# Uniaxial stress of Si7GeSn4 (Cm) as a function of strain along [010] under uniaxial stress

The aim is the strain along [010] under uniaxial stress at which Si7GeSn4 (Cm) has a uniaxial stress of 1.470 GPa, within 0.100 GPa. Runs with PBEsol in VASP are used to find it. The available settings are limited to -2, -1, +1 and +2 %.

The first run, at +1 %, gives 0.703 GPa.

It is known that more stretching needs more tensile stress. The value so far being too low, +2 % was chosen next and gave 1.497 GPa.

This meets the target of 1.470 GPa within the tolerance, and the search stops after two runs.